Using GPAW with PBE, several runs were made to find the biaxial strain in the (001) plane at which ScInN2 (C2/m) has a minimum direct gap of 1.404 eV, allowing a difference of 0.010 eV. No settings other than -0.8, 0, +0.8 and +1.6 % can be used in the calculations.

At +1.6 %, the first calculation gives 1.316 eV. Since the first result was too low and it came from the setting at the very end of the range, the search had to move in the only direction left. This led to +0.8 %, which gave 1.411 eV. This meets the target of 1.404 eV within the tolerance, and the search ends.